**Finding the pressure that gives Ba2ZrHfTe6 (P-3m1) a chosen mean nearest-neighbour distance**

For Ba2ZrHfTe6 (P-3m1), the mean nearest-neighbour distance should reach 3.0757 Å, within 0.0020 Å. The pressure needed is found with PBE in VASP 6.6.1. The choice is limited to 0, 1, 2 and 3 GPa, since runs are possible only there.

A first run at 3 GPa yields 3.0451 Å. 1 GPa comes next and gives 3.0762 Å. It was chosen because the value so far is too low and pressure usually brings the atoms closer together.

The result is within the tolerance, and no further run is needed. Between the runs, exactly 3.0757 Å corresponds to about 1.03 GPa.